The share of Hg replaced by Zn is to be found at which CdHg3Te4 (P-43m) has a Debye temperature of 167 K, within 3 K. Calculations are done with Stillinger-Weber in LAMMPS. Runs can be performed at the following settings only: 0, 33.3, 66.7 and 100 %.

First, 66.7 % is tried, giving 180 K. Too high. Since one run does not show which way to go, 33.3 % is tried next and gives 165 K. The target is reached within the tolerance, and the search is stopped.